Calculations with PBE+D3(BJ) in SIESTA were used to find the pressure that brought the lattice parameter a of KZnF3 (cubic perovskite) to 3.945 Å, within 0.008 Å. Settings available for the runs: 0, 3, 6 and 12 GPa. Nothing in between could be run.

Run 1 was made at 0 GPa and gave 4.100 Å. The value so far was too high. Since pressure usually shortens the lattice parameters, the next run used 6 GPa, on the side this pointed to, and gave 4.010 Å. The last two results, joined by a straight line, put the target near 10.3 GPa. The next run was at 12 GPa, the closest available, and gave 3.942 Å. The search ended here, since the result was inside the tolerance. Total: three runs.

Runs, in the order made:

```
pressure (GPa)  a (Å)
0               4.100
6               4.010
12              3.942
```